## A target shear modulus among crystals with the half-Heusler structure

Out of 12 crystals with the half-Heusler structure, one with a shear modulus of 22.02 GPa is sought, within 2.00 GPa. Each candidate is calculated in turn with MACE-MPA-0 in MACE 0.3.16.

Previous calculations provide the mean nearest-neighbour distance for all candidates:

| candidate | mean nearest-neighbour distance (Å) |
|---|---|
| TiFeTe | 2.52 |
| PtRhSi | 2.45 |
| ErAlAu | 2.85 |
| ZrNiGe | 2.55 |
| CaLiBi | 3.11 |
| YPdSn | 2.90 |
| LiZnAs | 2.59 |
| YPdBi | 2.91 |
| LiInGe | 2.76 |
| LiZnP | 2.49 |
| ZnAlAu | 2.63 |
| YPtBi | 2.92 |

The search relies on a trend seen in earlier results for crystals with the half-Heusler structure. Those with a larger mean nearest-neighbour distance mostly have a lower shear modulus.

For a start, YPdSn is taken. Its shear modulus is 17.98 GPa. Too low. The search moves to a smaller mean nearest-neighbour distance and takes ErAlAu (2.85 Å). Its result is 19.14 GPa. Joining the last two results by a straight line suggests a mean nearest-neighbour distance of about 2.73 Å. LiInGe, at 2.76 Å, is the nearest remaining candidate and gives 21.71 GPa. This crystal is the one that was looked for, and the search ends after three runs.